At which biaxial strain in the (0001) plane does the minimum direct gap of AlGaSeS (P3m1) reach 1.341 eV, within 0.040 eV? Calculations with PBEsol in GPAW 26.7.0 answer this. We use crystal structures that PBE+D3(BJ) relaxed beforehand. Only the settings -1.2, 0, +1.2 and +2.4 % are available for a run, and the search stays within them.

At +2.4 %, the first calculation yields 1.056 eV. The search starts at the end of the available range, but the value there is too low. As a result, every remaining candidate lies on one side, and 0 % comes next. It yields 1.588 eV.

A straight line through the last two runs reaches the target at about +1.1 %. The nearest available setting is +1.2 %, and it gives 1.314 eV. With this value inside the tolerance, no further run is needed.